Solution: choosing the pressure that gives Hf4CN2 (Cmme) its wanted volume per atom

Problem: at which pressure does the volume per atom of Hf4CN2 (Cmme) reach 12.977 Å³, within 0.030 Å³? Calculations with PET-OMAD-S in UPET answer this. Results can be obtained for 0, 2.5, 5 and 10 GPa, and for no other settings.

To begin, 0 GPa is tried, giving 13.294 Å³. Known from physics: pressure lowers the volume per atom. With the current value too high, the search moves to 2.5 GPa and obtains 13.142 Å³. Drawing a straight line through the last two results puts the target at about 5.2 GPa, so 5 GPa is run next and gives 12.996 Å³. Since this lies within the tolerance of the target value, no further runs are needed.

Listed below, in order of execution, are the runs described so far.

| pressure (GPa) | volume per atom (Å³) |
|---|---|
| 0 | 13.294 |
| 2.5 | 13.142 |
| 5 | 12.996 |